The question is which biaxial strain in the (0001) plane gives Mo2Se3S (P-6m2) a minimum direct gap of 1.608 eV, within 0.020 eV. It is answered by calculations with HSE06@PBE, carried out in GPAW 26.7.0. All crystal structures were relaxed beforehand with PBE+D3(BJ). Calculations are available only at the following settings: -1.5, -0.75, 0, +0.75 and +1.5 %.

The first run, at 0 %, gives 1.507 eV. The value is too low. As a single run gives no direction, a second is made at +1.5 %, giving 1.320 eV. Drawing a straight line through the last two results gives about -0.81 % for the target. The run is made at -0.75 %, the nearest available setting, and yields 1.604 eV. That is close enough to 1.608 eV, and no further runs are made. In total three runs were needed.